Using MACE 0.3.16 at the MACE-MPA-0+D3(BJ) level, we searched for the biaxial strain in the (010) plane giving In7As2P3N2 (Cm) a volume per atom of 22.89 Å³, within 0.03 Å³. We can carry out calculations at -1.5, -1, -0.5 and 0 %, and at no other settings.

At 0 % the result is 23.07 Å³. At this stage the value is too high. Given that stretching a crystal usually gives it more volume, the next setting is −1 %, at 22.81 Å³. A straight line through the last two runs reaches the target at about −0.69 %. The nearest available setting is −0.5 %, which gives 22.94 Å³. No available setting hits 22.89 Å³ closely enough. It sits between the values for the neighbouring settings −1 % and −0.5 %, with −0.5 % the closer at 22.94 Å³. A linear estimate between the two reaches the target at about −0.69 %.